Finding a crystal with a target density of states near the Fermi level among crystals of space group R-3m that contain tungsten

We have 8 crystals of space group R-3m that contain tungsten and want one with a density of states near the Fermi level of 1.2 states/eV per atom, give or take 0.1 states/eV per atom. Each candidate gets its own LDA calculation in VASP.

Each candidate's volume per atom comes from earlier calculations and appears in the table below.

| candidate | volume per atom (Å³) |
|---|---|
| W3N2 | 11.1 |
| CoW | 12.8 |
| HfWC2 | 10.9 |
| TiWN2 | 9.5 |
| TiWC2 | 9.9 |
| TaWC2 | 10.5 |
| W2N | 11.8 |
| MnW3 | 14.4 |

Earlier results for crystals of space group R-3m that contain tungsten show that those with a larger volume per atom mostly have a higher density of states near the Fermi level as well. This trend guides the choice of candidates.

For HfWC2, the first candidate, the calculation returns 0.3 states/eV per atom. Too low. We turn to CoW, whose volume per atom is larger at 12.8 Å³, and obtain 1.2 states/eV per atom. This is the crystal the search is after, found after two runs.